**Tuning the density of MgZn2O3 (Cm) by biaxial strain in the (001) plane**

For MgZn2O3 (Cm), the question was at which biaxial strain in the (001) plane its density would equal 4.80 g/cm³, to within 0.01 g/cm³. Runs with rigid-ion Morse in LAMMPS 22 Jul 2025 were made to answer it. Runs could be performed only at -2, -1, 0 and +1 %.

The first value obtained, at +1 %, was 4.75 g/cm³. At this stage the result was too low. It is known that stretching a crystal usually lowers its density, so the search moved to 0 %. There the value was 4.77 g/cm³. Since the last step had not gone far enough, the search continued in the same direction to -1 %, which gave 4.81 g/cm³. Since this fell within the tolerance, the search stopped after three runs. By interpolation between the runs, the value of exactly 4.80 g/cm³ would have been obtained at about -0.75 %.